At which strain along [010] under uniaxial stress does the volume per atom of Co3Ni3Sn4TeS3 (Cm) reach 15.93 Å³, within 0.01 Å³? Calculations with PBEsol in the unnamed plane-wave code answer this. Each run must use one of the following settings: -2.4, -1.6, -0.8 and 0 %.

At −1.6 %, the first calculation gives 15.88 Å³. It is known that stretching a crystal usually gives it more volume. As the value so far is too low, 0 % is chosen next and yields 15.99 Å³. Drawing a straight line through the last two runs puts the target at about −0.87 %. The run at −0.8 %, nearest to it, gives 15.93 Å³. This is within the tolerance, so the search ends.

The table below lists all runs described above, in the order in which they were made.

```
strain (%),volume per atom (Å³)
-1.6,15.88
0,15.99
-0.8,15.93
```